Using VASP 6.6.1 with r2SCAN, we locate the shear strain between [100] and [001] at which ScInN2 (P4/mmm) reaches a minimum direct gap of 1.201 eV to within 0.006 eV. The available settings are limited to 0, +1.12, +2.25 and +3.38 %.

We start at 0 % and obtain 1.310 eV. Because the first run already sits at the end of the available range and its result is too high, the search continues on the one remaining side with +2.25 %, which yields 1.249 eV. A linear estimate from the last two runs places the target near +4.0 %. We run the closest available setting, +3.38 %, and obtain 1.197 eV. The search therefore ends after three runs, since the result falls within the tolerance.